Controlling the mean nearest-neighbour distance of Hf6TaNbC8 (C2/m) by biaxial strain in the (001) plane

For Hf6TaNbC8 (C2/m), we seek the biaxial strain in the (001) plane at which the mean nearest-neighbour distance comes to 2.27 Å within 0.01 Å, using PBEsol calculations in GPAW 26.7.0. Calculations are available only at -4.5, -3, -1.5 and 0 %, so the answer must be chosen from these settings.

The first run, at -1.5 %, gives 2.25 Å.

Because stretching a crystal usually moves its atoms apart, a value that is too low calls for a move to 0 %. That setting gives 2.27 Å. With this result inside the tolerance, the search stops.